The question is which strain along [100] under uniaxial stress brings the volume per atom of TiNb3Ru5Mo (Pm) to 15.612 Å³, within 0.008 Å³. Calculations with PBE in the unnamed plane-wave code answer it. The set of possible settings is limited to 0, +1, +2 and +3 %.

Run one is at +3 %. It gives 15.660 Å³.

The value so far is too high. It is known that stretching a crystal usually gives it more volume. This points to +1 %. The run there gave 15.557 Å³.

The linear estimate from the last two runs is about +2.1 %. The closest setting on offer is +2 %. The result is 15.608 Å³.

This meets the target of 15.612 Å³ within the tolerance. The search stops after three runs.